This workflow looks for the pressure that brings the volume per atom of BaHfTi2O7 (Imma) to 11.84 Å³, allowing a deviation of 0.05 Å³, and answers the question with MACE-MPA-0 calculations in MACE. Runs are possible only at the following settings: 0, 4, 8, 12 and 16 GPa.

The search begins at 0 GPa, where the calculation gives 12.64 Å³. The value obtained so far is too high. Because pressure lowers the volume per atom, the search moves to 8 GPa, which gives 12.10 Å³.

Drawing a straight line through the two most recent results puts the target near 11.9 GPa, so the next run uses the closest available setting, 12 GPa, and obtains 11.87 Å³. The value is close enough to the target, and the workflow ends the search at this point.